The biaxial strain in the (100) plane required for the volume per atom of Ba2SrTi3O9 (P4mm) to reach 12.166 Å³, within a tolerance of 0.040 Å³, is located by a series of PBEsol runs in Quantum ESPRESSO 7.5. The accessible settings were limited to -1.5, 0, +1.5 and +3 %, and no intermediate values were considered.

The first run, at +1.5 %, gives 12.678 Å³.

The value obtained so far was too high. Since stretching a crystal usually gives it more volume, the search was moved to -1.5 %, where 12.182 Å³ was obtained.

The result falls within the tolerance, and the search was terminated at this point.